The volume per atom of Fe2PO5 (I4_1/amd) depends on the biaxial strain in the (001) plane. We look for the biaxial strain in the (001) plane at which it equals 11.25 Å³, within 0.02 Å³. All runs use PBEsol in VASP 6.6.1. Only the settings -2, -1, 0, +1 and +2 % are available for the calculations.

We begin at 0 %. The result is 11.06 Å³. The value so far is too low. We know that stretching a crystal usually gives it more volume. This tells us which side to search. The next setting is +1 %, and it gives 11.15 Å³. A straight line through the last two runs reaches the target at about +2.1 %. The nearest available setting is +2 %. It gives 11.25 Å³. The value matches the target within the tolerance. The search is complete after three runs.